This section asks which pressure gives Al2Au (antifluorite) a mean nearest-neighbour distance of 2.560 Å, within 0.005 Å, and answers it with PBEsol calculations in VASP. Calculations can be done at 0, 4, 8, 12 and 16 GPa and at no other setting.

Starting at 0 GPa, the result is 2.599 Å. It is known that pressure usually brings the atoms closer together. With the current value too high, the search continues at 4 GPa, which yields 2.571 Å. Moving in the same direction, since the last step did not go far enough, the next run at 8 GPa yields 2.547 Å. No available setting meets the target. The target of 2.560 Å falls between the results of the neighbours 4 GPa and 8 GPa, neither of which is close enough, and the nearer one is 4 GPa at 2.571 Å. Linear interpolation places the target at about 5.8 GPa.

Every run described above is included in the table below, which keeps the order in which the runs were made.

```
pressure (GPa),mean nearest-neighbour distance (Å)
0,2.599
4,2.571
8,2.547
```